Tuning the strain normal to the plane of TaNbCN (P4/mmm) by biaxial strain in the (001) plane

The strain normal to the plane of TaNbCN (P4/mmm) is to reach −0.8 %, within 0.2 %, by a suitable choice of biaxial strain in the (001) plane. Calculations with MACE-MPA-0 in MACE 0.3.16 find it. The available settings are limited to -2.4, -1.2, +1.2 and +2.4 %.

We begin at −1.2 % and obtain 1.0 %. With the value too high and given that a crystal that is stretched in a plane usually gets thinner across it, the search moves to +2.4 %. Result: −1.6 %. Drawing a straight line through the last two points puts the target near +1.3 %. We run the nearest setting, +1.2 %, and get −0.9 %. The result meets the target −0.8 % within the tolerance, so no further run is needed.